The density of MnO2 (P4_2nm) should come to 5.134 g/cm³, within 0.010 g/cm³. The question is which biaxial strain in the (001) plane achieves this. Runs with PET-OMat-S+D3(BJ) in UPET are used to find out. The search is limited to -2, -1, 0, +1 and +2 %. Runs cannot be made at any other setting.

The first run is at 0 %. It gives 5.000 g/cm³. The value so far is too low. It is known that stretching a crystal usually lowers its density. The next setting is therefore -1 %. It gives 5.066 g/cm³. The last two runs suggest, on a straight line, a setting of about -2.0 %. The nearest available one is -2 %. At -2 %, the value is 5.132 g/cm³. This is within the tolerance. The search ends.

This table repeats each run described above. The rows keep the original order.

| strain (%) | density (g/cm³) |
|---|---|
| 0 | 5.000 |
| -1 | 5.066 |
| -2 | 5.132 |